## Minimum direct gap of TiWO5 (I4mm) as a function of pressure

Task: find the pressure that brings the minimum direct gap of TiWO5 (I4mm) to 2.12 eV (tolerance 0.01 eV). Method: HSE06, program: the unnamed code. The structures used here are those relaxed with PBE. The calculations are restricted to the settings 0, 3, 6, 9 and 12 GPa.

Starting at 3 GPa gives 2.06 eV. This is too low. One run does not show which way to go, so a second run is made at 6 GPa. It gives 2.12 eV. This meets the target 2.12 eV within the tolerance. The search ends, having taken two runs.